## Search among crystals that contain tin for a given transverse speed of sound

Among 10 crystals that contain tin, the workflow seeks one with a transverse speed of sound within 0.1 km/s of 2.8 km/s, calculating the transverse speed of sound with PET-OMat-S in UPET 0.3.1 for one candidate at a time. Each candidate's mean nearest-neighbour distance, as obtained in earlier calculations, is given here.

\begin{tabular}{lr}
\hline
candidate & mean nearest-neighbour distance (Å) \\
\hline
CdSnSb2 (P3m1) & 2.85 \\
In2Cu9Sn (P-3m1) & 2.72 \\
Ti2FeNiSn2 (P-4m2) & 2.58 \\
Li2AlGa2Sn (Cm) & 2.68 \\
TiSnPbC (P3m1) & 2.28 \\
SiGe2SnS8 (C2) & 2.22 \\
V4Ni4Si3Sn (P-43m) & 2.38 \\
Si8GeSnC2 (Cm) & 2.14 \\
Th5Sn3 (P6\_3/mcm) & 3.22 \\
Mg4HfSi2SnN8 (P1) & 1.88 \\
\hline
\end{tabular}

Earlier results for crystals that contain tin indicate that those with a larger mean nearest-neighbour distance mostly have a lower transverse speed of sound, and the search uses this. Mg4HfSi2SnN8 comes first and gives 4.1 km/s. The result lies above the target, so the search moves to a larger mean nearest-neighbour distance. Ti2FeNiSn2, at 2.58 Å, gives 2.3 km/s. The linear estimate from the last two results is a mean nearest-neighbour distance of about 2.39 Å. The closest candidate left is V4Ni4Si3Sn, at 2.38 Å, which gives 3.5 km/s. After three runs, the search stops with no crystal found. The results and the guiding rule place the required mean nearest-neighbour distance between 2.38 Å and 2.58 Å. None of the remaining candidates lies there, and the nearest value obtained is 2.3 km/s, for Ti2FeNiSn2.